Searching among crystals of space group P-6 for a given elastic constant C11

There are 10 crystals of space group P-6 to choose from. We want one whose elastic constant C11 is 241.1 GPa, within 10.0 GPa, and we calculate one candidate at a time with PET-OMAD-S in UPET.

We start from values found in earlier calculations. The following table gives the volume per atom for each candidate.

\begin{tabular}{lr}
\hline
candidate & volume per atom (Å³) \\
\hline
Pt6SiGeSn & 15.586 \\
Ge3Sn3N8 & 14.094 \\
Zr3Si3N8 & 13.491 \\
NbVC2 & 10.962 \\
Si3Pb3N8 & 13.627 \\
Ti3Sn3N8 & 15.084 \\
Ag3Pb3AsP2 & 21.245 \\
ZrTaN2 & 11.853 \\
ZrPd12Si3Ge2 & 14.536 \\
TiTaN2 & 10.812 \\
\hline
\end{tabular}

We can make use of earlier results for crystals of space group P-6. In those, the volume per atom and the elastic constant C11 mostly move in opposite directions, so a larger volume per atom points to a lower elastic constant C11.

First in line is TiTaN2. The calculated elastic constant C11 is 439.7 GPa. We are above the target, so the next crystal should have a larger volume per atom. Pt6SiGeSn fits, with 15.586 Å³, and gives 247.6 GPa. That value is near enough to the target, and we stop here with this crystal.